We search 11 crystals that contain gallium for a formation energy of −1.66 eV/atom, allowing a tolerance of 0.04 eV/atom. Each candidate is treated individually with VASP 6.6.1 at the PBEsol level. The following table gives the volume per atom of the candidates, taken from previous calculations.

```
candidate	structure	volume per atom (Å³)
YAl2GaN4	P3m1	12.35
Ga4As2PN	Amm2	18.90
V2GaAgO6	P4/mmm	10.50
Ga3In2As4P	I-4m2	24.29
ScGa5N6	R3	11.81
Sc2Al2GaN5	R3m	12.15
LiGaSnS4	I-4	22.73
YGa3	Cu3Au type	18.64
Y3GaN4	P-43m	16.07
Li3MgGa4	P-4m2	16.11
Al5Ga3As5N3	Cm	18.46
```

As earlier results for crystals that contain gallium show, candidates whose volume per atom is larger usually have a formation energy that is higher as well. The search is steered by this trend.

For the first candidate, ScGa5N6, the calculation yields −0.78 eV/atom. The value lies above the target. The next candidate, V2GaAgO6, has a smaller volume per atom of 10.50 Å³ and gives −1.66 eV/atom. Its result meets the target of −1.66 eV/atom, so this is the crystal that was looked for.